**Basal-plane lattice thermal conductivity at 300 K of Al4C3 (R-3m) as a function of strain along [0001] under uniaxial stress**

At which strain along [0001] under uniaxial stress does the basal-plane lattice thermal conductivity at 300 K of Al4C3 (R-3m) reach 25.03 W/(m K), within 0.10 W/(m K)? We answer this with calculations using PBEsol in Quantum ESPRESSO 7.5. Only the following settings can be used in a run: 0, +0.75, +1.5 and +2.25 %.

The first run, at 0 %, gives 27.01 W/(m K). The result of the first run, made at the edge of the range of settings, was above the target. This leaves settings on one side only. Of these, +1.5 % is run next, with the result 25.80 W/(m K). A straight line through the last two runs reaches the target at about +2.45 %. The nearest available setting is +2.25 %, and it gives 25.05 W/(m K). This lies within the tolerance around the target, and the search is complete after three runs.